The target is a minimum optical phonon frequency of 508.2 cm⁻¹ for Si (diamond), with a tolerance of 0.8 cm⁻¹. The setting varied is the biaxial strain in the (110) plane. Each run uses PBE in VASP. Calculations are available only at -1.6, -0.8, +0.8 and +1.6 %.

At +0.8 %, the first run gives 493.9 cm⁻¹. This value is too low. One run does not show which way to go. A second run is therefore made at +1.6 %. It gives 484.9 cm⁻¹. A linear estimate from the last two runs puts the target near -0.47 %. The closest setting that can be used is -0.8 %. The run there gives 506.4 cm⁻¹. The last step went the right way but not far enough. The next run is at -1.6 %, further on. It gives 510.3 cm⁻¹. The search ends without a match. The results for the adjacent settings -1.6 % and -0.8 % bracket the target of 508.2 cm⁻¹. Both miss the tolerance. The nearer result is 506.4 cm⁻¹, from -0.8 %. A straight line between them crosses the target at about -1.17 %.